**Finding a given Debye temperature among crystals of three elements**

A Debye temperature of 353 K, within 10 K, is sought among 12 crystals of three elements. The Debye temperature of each candidate is obtained separately from an r2SCAN calculation in the unnamed code.

The table below lists the mean nearest-neighbour distance for each candidate, taken from earlier calculations.

| candidate | mean nearest-neighbour distance (Å) |
|---|---|
| Ti3Co4Pt (R-3m) | 2.407 |
| Nb2W2C3 (I4/mmm) | 2.135 |
| HfTiB2 (P4/mmm) | 2.340 |
| Cd2SeO (P-4m2) | 2.383 |
| Li2TiAl (Heusler) | 2.672 |
| VMoC (I-4m2) | 1.999 |
| AlCuIr2 (P3m1) | 2.585 |
| VWN2 (P-6m2) | 2.117 |
| Nb6BiSb (Pm-3) | 2.712 |
| Ti2RuMo (P4/mmm) | 2.681 |
| MgGeN2 (P3m1) | 1.872 |
| ZrTaC2 (R-3m) | 2.267 |

Earlier results for crystals of three elements point to a tendency for the Debye temperature to be lower when the mean nearest-neighbour distance is larger, and the search makes use of this. The first candidate is Ti3Co4Pt, with a calculated Debye temperature of 394 K. Since the result lies above the target, the next candidate should have a larger mean nearest-neighbour distance. The crystal AlCuIr2, with 2.585 Å, gives 400 K. With AlCuIr2 the value went the wrong way, despite what the mean nearest-neighbour distance suggested, so more than the mean nearest-neighbour distance is at work here. Further candidates follow. As the result is too high, the search moves to a larger mean nearest-neighbour distance and takes Li2TiAl (2.672 Å), which comes out at 598 K. The rule of thumb fails for Li2TiAl, whose result lies further from the target than before. Evidently the mean nearest-neighbour distance is not the only factor, and the search proceeds. Since the result lies above the target, the next candidate should have a larger mean nearest-neighbour distance. The crystal Nb6BiSb, with 2.712 Å, gives 354 K. The result lies within the allowed deviation from the target, and this crystal ends the search.